TiSiC2 (P3m1): biaxial strain in the (0001) plane required for a given mean nearest-neighbour distance

Calculations with MACE-MPA-0+D3(BJ) in MACE are used to find the biaxial strain in the (0001) plane at which the mean nearest-neighbour distance of TiSiC2 (P3m1) equals 1.9538 Å to within 0.0007 Å. Runs can only be made at the following settings: 0, +1, +2 and +3 %.

At 0 %, the first calculation yields 1.9401 Å. The result so far is too low, and stretching a crystal usually moves its atoms apart. On that basis the search continues with +1 %, which returns 1.9463 Å. The last two runs, joined by a straight line, point to roughly +2.2 %. Run at +2 %: 1.9501 Å. A straight line through the two latest points meets the target near +3.0 %, so +3 % is chosen. Result: 1.9536 Å. This agrees with the target within tolerance, which ends the search.